Using SevenNet-0 in SevenNet, I searched for the share of Br replaced by Cl at which Mg2AsBr (R-3m) has a density of 3.21 g/cm³, with a tolerance of 0.03 g/cm³. The calculations were limited to the settings 0, 25, 50, 75 and 100 %. Any answer therefore refers to one of these values rather than to a point in between.

I started at 50 %, which gives 3.27 g/cm³. The result is too high, and a second point is needed to know which way to go. At 25 % the value is 3.51 g/cm³.

Going the other way, to 75 %, gives 3.20 g/cm³. The result is within the tolerance of the target, so the search finished after three runs.